Calculations with LDA in SIESTA 5.4.2 seek the pressure at which the density of CoMo2 (fluorite) equals 9.42 g/cm³, within 0.01 g/cm³. Runs can be made at 0, 1.5, 3, 4.5 and 6 GPa only.

The search starts at 0 GPa. This gives 9.31 g/cm³. The result so far was too low. Since pressure raises the density, the next run used 1.5 GPa. It gave 9.37 g/cm³. A linear estimate from the last two runs puts the target near 2.8 GPa. The closest setting is 3 GPa, which gives 9.42 g/cm³. The value is within the tolerance of the target, so the search stopped.